Among 12 crystals of space group Amm2, one with a density of 8.6 g/cm³, within 0.1 g/cm³, was sought. Candidates were calculated one after another with EAM, using LAMMPS.

The mean atomic mass was already known for each candidate and is listed below.

| candidate | mean atomic mass (u) |
|---|---|
| Co2Ni2PdPt3 | 116 |
| Fe3Co7 | 58 |
| Fe2CoNi2Pd3 | 76 |
| Co9Ag | 64 |
| Fe2CoNiPd2 | 74 |
| Fe2Ni2Pd3Pt | 93 |
| Fe2Ni4PdPt | 81 |
| Fe3Co5 | 58 |
| Ta2Co3Mo3 | 103 |
| CoCu | 61 |
| FeNiCu5Pt | 78 |
| Fe6CoNi | 57 |

Earlier results for crystals of space group Amm2 showed that those with a higher mean atomic mass mostly had a higher density, and this guided the choice of candidates.

The calculation for CoCu, the starting candidate, gave 8.9 g/cm³. The value lay above the target, so Fe3Co7, with a lower mean atomic mass (58 u), followed. It gave 8.6 g/cm³. The crystal therefore met the requirement, and the search stopped here.